# Search over thickness of a film with (10-10) faces for a chosen minimum direct gap of CdTe (wurtzite)

This search sought the thickness of a film with (10-10) faces giving CdTe (wurtzite) a minimum direct gap of 1.838 eV, within 0.030 eV. All runs used HSE06@PBE with GPAW 26.7.0. The calculations used structures relaxed beforehand with PBE. Runs were possible only at 4, 8.1, 12.1 and 16.2 Å.

At 8.1 Å, the first run gave 2.012 eV. One run above the target left the direction open, so the next was made at 4 Å. It gave 2.371 eV.

Since the last step had moved away from the target, 16.2 Å was tried next, on the opposite side. It returned 1.696 eV. Since the results at 8.1 Å and 16.2 Å bracketed the target, 12.1 Å was tried next and gave 1.824 eV. As this lay within the tolerance, the search stopped here, having used four runs.